Search over strain along [001] under uniaxial stress for a target mean nearest-neighbour distance of Mn2Fe2Ni3Pd (P4mm)

This section finds the strain along [001] under uniaxial stress giving Mn2Fe2Ni3Pd (P4mm) a mean nearest-neighbour distance of 2.5288 Å, within 0.0006 Å, using PET-OMat-S calculations in UPET 0.3.1. The data set contains runs at -1.5, -0.75, 0, +0.75 and +1.5 % and at no other settings.

At -1.5 %, the first calculation yields 2.5277 Å. 0 % is chosen next. The value so far is too low, and stretching a crystal usually moves its atoms apart. The run with 0 % gives 2.5321 Å. The target falls between the values obtained at -1.5 % and 0 %, so the next run is at -0.75 %. Result: 2.5305 Å. The target 2.5288 Å is bracketed but not met. The results for -1.5 % and -0.75 %, two neighbouring settings, both miss the tolerance. -1.5 % is the closer of the two, with 2.5277 Å. A linear fit through both results meets 2.5288 Å at about -1.21 %.